This section determines, by calculation with r2SCAN in GPAW 26.7.0, the biaxial strain in the (0001) plane that gives ZnO (wurtzite) a density of 5.66 g/cm³ to within 0.01 g/cm³. At settings other than 0, +0.75, +1.5 and +2.25 %, no runs could be done.

At 0 %, the first calculation yields 5.74 g/cm³. The current result is too high, and stretching a crystal usually lowers its density. This fixes the side on which the next setting is chosen. At +0.75 % the calculation gives 5.70 g/cm³. A straight line through the last two runs reaches the target at about +1.50 %. The nearest available setting is +1.5 %, which gives 5.66 g/cm³. Since this value satisfies the tolerance, the search terminates after three runs.